Among 10 cadmium vacancies, the one with a defect formation energy of 2.19 eV, within 0.07 eV, was sought. The defect formation energy was calculated for one candidate at a time at the PET-OMat-S+D3(BJ) level with UPET. The following table lists the candidates together with their outward shift of the neighbours, taken from earlier calculations.

| candidate | crystal structure | defect | mean outward shift of neighbours (Å) |
|---|---|---|---|
| CdHg3Te4 | P-43m | Cd vacancy, cell of 31 atoms | -0.403 |
| MgZn2CdS4 | P3m1 | Cd vacancy, cell of 31 atoms | -0.186 |
| Ga2CdSe4 | I-4 | Cd vacancy, +3% biaxial strain in the (001) plane, cell of 34 atoms | -0.303 |
| Cd3Te2Se | P3m1 | Cd vacancy (next to 4 Te), cell of 23 atoms | -0.283 |
| Cd6TeSe2S3 | Cm | Cd vacancy (site 6 of 6), cell of 35 atoms | -0.206 |
| Cd5Se2S3 | R3m | Cd vacancy (site 1 of 5), cell of 29 atoms | -0.189 |
| MgZn2CdO4 | Pm | Cd vacancy, cell of 31 atoms | 0.071 |
| Cd6SeS5 | Cm | Cd vacancy (site 4 of 6), cell of 23 atoms | -0.218 |
| Cd5HgS6 | Cm | Cd vacancy (site 3 of 5), cell of 23 atoms | -0.103 |
| Cd8Te6SeS | Pmm2 | Cd vacancy (next to 2 Se and 2 Te), cell of 31 atoms | -0.318 |

Earlier results for cadmium vacancies show that those with a larger outward shift of the neighbours mostly have a higher defect formation energy. This trend was used to guide the choice of candidates.

1. For the Cd vacancy in Cd5HgS6, the first candidate, the defect formation energy was calculated as 3.95 eV.
2. As the value was too high, the Cd vacancy in CdHg3Te4 was taken next because of its smaller outward shift of the neighbours of -0.403 Å. A value of 1.64 eV was obtained.
3. According to a linear estimate, the target corresponded to an outward shift of the neighbours of about -0.332 Å. The next candidate was the Cd vacancy in Cd8Te6SeS (-0.318 Å), which gave 2.29 eV.

The search did not yield the wanted crystal. According to the rule followed and the results collected, its outward shift of the neighbours should lie between -0.403 Å and -0.318 Å. No candidate that remains untried has an outward shift of the neighbours in this interval. The closest result was obtained for the Cd vacancy in Cd8Te6SeS, for which 2.29 eV was computed.